The aim is the biaxial strain in the (0001) plane giving Al2O3 (R-3c) a maximum zone-centre phonon frequency without LO shift of 726.1 cm⁻¹, within 1.0 cm⁻¹, found by PBEsol calculations in VASP. Results are available solely for -0.5, 0, +0.5 and +1 %.

The first run, at 0 %, gives 734.2 cm⁻¹. The value is too high, and one run does not show which way to go, so +1 % is tried next: 719.1 cm⁻¹. A linear estimate places the target at about +0.54 %. The run at the nearest setting, +0.5 %, yields 726.2 cm⁻¹. This is within the tolerance of the target, and the search ends.